## Screening films with (010) faces that contain germanium by work function

Which of 13 films with (010) faces that contain germanium has a work function of 3.893 eV, within 0.050 eV? We calculate the work function one candidate at a time with PBEsol in the unnamed plane-wave code.

From earlier calculations we already know the mean nearest-neighbour distance of every candidate. The table collects these values.

```json
[
  {"candidate": "NiPt5SiGe3(010)", "crystal structure": "Amm2", "film": "5.2 Å", "mean nearest-neighbour distance (Å)": 2.409},
  {"candidate": "CoNiSiGe(010)", "crystal structure": "Pmc2_1", "film": "5.8 Å", "mean nearest-neighbour distance (Å)": 2.230},
  {"candidate": "Sr2LiGe3(010)", "crystal structure": "Pnnm", "film": "11.7 Å", "mean nearest-neighbour distance (Å)": 2.782},
  {"candidate": "Ti2SiGe(010)", "crystal structure": "C2/m", "film": "3.6 Å", "mean nearest-neighbour distance (Å)": 2.626},
  {"candidate": "GeSn2N4(010)", "crystal structure": "P2_1/m", "film": "5.0 Å", "mean nearest-neighbour distance (Å)": 1.901},
  {"candidate": "NiPdSiGe(010)", "crystal structure": "P2_1/m", "film": "6.9 Å", "mean nearest-neighbour distance (Å)": 2.293},
  {"candidate": "W2MoSi5Ge(010)", "crystal structure": "Cm", "film": "6.8 Å", "mean nearest-neighbour distance (Å)": 2.542},
  {"candidate": "Cu2GeS3(010)", "crystal structure": "Imm2", "film": "22.1 Å", "mean nearest-neighbour distance (Å)": 2.223},
  {"candidate": "PdGe(010)", "crystal structure": "Pnma", "film": "3.6 Å", "mean nearest-neighbour distance (Å)": 2.502},
  {"candidate": "NiPdGe2(010)", "crystal structure": "Pmc2_1", "film": "12.0 Å", "mean nearest-neighbour distance (Å)": 2.396},
  {"candidate": "Pd2SiGe(010)", "crystal structure": "Pmc2_1", "film": "18.5 Å", "mean nearest-neighbour distance (Å)": 2.440},
  {"candidate": "Ti4PtSi2Ge(010)", "crystal structure": "–", "film": "7 Å, Pt at the surface", "mean nearest-neighbour distance (Å)": 2.554},
  {"candidate": "Ti2PdSi2Ge(010)", "crystal structure": "–", "film": "9 Å, Pd at the surface", "mean nearest-neighbour distance (Å)": 2.537}
]
```

To choose candidates, we use a trend from earlier results: among films with (010) faces that contain germanium, a larger mean nearest-neighbour distance mostly comes with a smaller work function.

The search begins with CoNiSiGe(010) and obtains 4.438 eV. Too high, so we turn to a larger mean nearest-neighbour distance and pick NiPdGe2(010) (2.396 Å). The result is 4.369 eV. The value lies above the target, so the next candidate has a larger mean nearest-neighbour distance: Ti2PdSi2Ge(010) at 2.537 Å, giving 4.311 eV. Since the value is too high, we choose Ti2SiGe(010), with a larger mean nearest-neighbour distance of 2.626 Å, and obtain 3.871 eV. This meets the target 3.893 eV, so this crystal is the one we look for. The search ends after four runs.